The task is to pick, from 12 crystals that contain nickel, a crystal whose volume per atom is 14.43 Å³, within 0.30 Å³. The volume per atom is computed with SevenNet-0 in SevenNet 0.13.0, one candidate after another. As a guide, the mean atomic mass of all candidates is listed here.

| candidate | mean atomic mass (u) |
|---|---|
| YHfCoNi (Pmc2_1) | 96.3 |
| MgZnNi4O8 (I-4) | 32.3 |
| CoNi3Si8 (Pm-3m) | 38.3 |
| NiPt3S4 (Pmmm) | 96.5 |
| VCo2Ni (R-3m) | 56.9 |
| CoNiSi4 (C2/m) | 38.3 |
| Ni3PtGe4 (Pmc2_1) | 82.7 |
| Ni2Pt2SiGe3 (Pm) | 94.2 |
| CrNi3 (Fm-3m) | 57.0 |
| Ni2PdPt (Pmm2) | 104.7 |
| Ni3Si5Bi (P3m1) | 58.4 |
| Ni3PtSi2 (P-3m1) | 71.2 |

For crystals that contain nickel, earlier results show that those with a higher mean atomic mass mostly have a larger volume per atom. That helps decide which candidate to try next. Starting with CrNi3, the calculated volume per atom is 11.15 Å³. That is too low, so the next candidate should have a higher mean atomic mass: Ni2Pt2SiGe3, with 94.2 u. It gives 14.90 Å³. The value is above the target. A crystal with a lower mean atomic mass is needed, so I took Ni3PtGe4 (mean atomic mass of 82.7 u), and it gives 14.38 Å³. So this is the one, and the search ends after three runs.